### Search over biaxial strain in the (001) plane for a chosen band gap of KInSe2 (I-42d)

Question: at which biaxial strain in the (001) plane does the band gap of KInSe2 (I-42d) reach 1.97 eV, within 0.02 eV? Answered with HSE06@PBE calculations in GPAW. Structures were relaxed beforehand with PBE. Only the settings -2, -1, 0, +1 and +2 % are open for runs.

Run 1 at 0 % yields 2.12 eV.

Above target. To find the direction, a second run at +1 %: 2.04 eV.

On a straight line through the last two runs, the target falls at about +1.9 %. The run at +2 %, closest to that, gives 1.96 eV.

This is within the tolerance, so the search ends.